### Solution: choosing one of the films with (0001) faces by its electron affinity

The task is to pick from 10 films with (0001) faces one whose electron affinity is 3.3 eV, to within 0.1 eV. I run WC calculations in SIESTA 5.4.2 for one candidate after another. Before these calculations, I relaxed the crystal structures with PBEsol.

Here is the band gap of each candidate as known from earlier calculations.

| candidate | crystal structure | film | band gap (eV) |
|---|---|---|---|
| La2O3(0001) | P-3m1 | 12.1 Å | 4.00 |
| Y2O3(0001) | R-3c | 7.5 Å | 3.31 |
| Lu2O3(0001) | P-3m1 | 11.4 Å | 3.61 |
| Ge3N4(0001) | P6_3/m | 6.2 Å | 1.20 |
| SiO2(0001) | P3_221 | 5.5 Å | 3.55 |
| Cu3AuO2(0001) | R-3m | 5.8 Å | 0.47 |
| Si(0001) | P6_3/mmc | 9.5 Å, H-capped | 0.79 |
| SiGe(0001) | R-3m | 6.4 Å, H-capped | 1.51 |
| TiZnO3(0001) | R-3 | 9.2 Å | 3.21 |
| Al2O3(0001) | R-3c | 8.7 Å | 5.03 |

In earlier results for films with (0001) faces, the electron affinity is mostly smaller when the band gap is larger. This tells me which candidate to try.

First I calculate Cu3AuO2(0001): 5.3 eV.

The result is above the target. Next I try Y2O3(0001), whose band gap is larger (3.31 eV), and obtain 0.8 eV.

The straight line through the last two results crosses the target at a band gap of about 1.73 eV. I therefore calculate SiGe(0001) (1.51 eV), which gives 3.2 eV.

The result is within the tolerance, so this is the crystal I wanted.